Task: find the share of Ni replaced by Co at which the density of Ni2O3 (R-3c) reaches 5.98 g/cm³, within 0.01 g/cm³. Each trial is a SevenNet-l3i5 calculation in SevenNet. You may choose from 0, 25, 50, 75 and 100 %, and no other settings are possible.

Starting at 25 %, the result is 5.88 g/cm³. At this point the result is too low, but one run cannot show the direction. A second run at 50 % yields 5.98 g/cm³. Since this is within the tolerance, no further runs are needed. In total the search took two runs.